Finding the share of Ga replaced by Al that gives Ga2BP3 (Pm) a chosen lattice parameter b

This section records a search for the share of Ga replaced by Al at which the lattice parameter b of Ga2BP3 (Pm) equals 3.6347 Å to within 0.0002 Å. All runs used PBE in VASP. Only the settings 0, 25, 50, 75 and 100 % are open to calculation here.

A first calculation at 0 % gives 3.6411 Å. The first run was at an extreme setting and gave a value that was too high. Only settings on one side of it remain, so I continued with 25 %, which gives 3.6372 Å. Taking the last two runs and joining them by a straight line gives about 41 % for the target. Running 50 %, the closest available, gives 3.6354 Å. Since the step went the right way but stopped short, I continued to 75 %, which gives 3.6348 Å. The result meets the target of 3.6347 Å within the tolerance, so the search ends after four runs.